Which pressure brings the lattice parameter c of GaIn6SbAs6 (R3m) to 73.970 Å? We accept results within 0.050 Å. Each run is done with VASP at the r2SCAN level. Runs can be done at 0, 0.5, 1 and 1.5 GPa and nowhere else. Any answer has to come from one of these settings.

We start at 1 GPa. The result is 73.665 Å. So far the result is too low. From physics, pressure usually shortens the lattice parameters. The next setting is chosen on the side this points to. 0 GPa gives 74.098 Å.

Drawing a straight line through the last two results gives about 0.30 GPa. The next run is at 0.5 GPa, the nearest option. The result is 73.870 Å. 0 GPa and 0.5 GPa are neighbours among the available settings. Their results bracket the target of 73.970 Å. Neither result is close enough. The better of the two is 0.5 GPa, which gives 73.870 Å. On a straight line between them, the target would sit at about 0.28 GPa.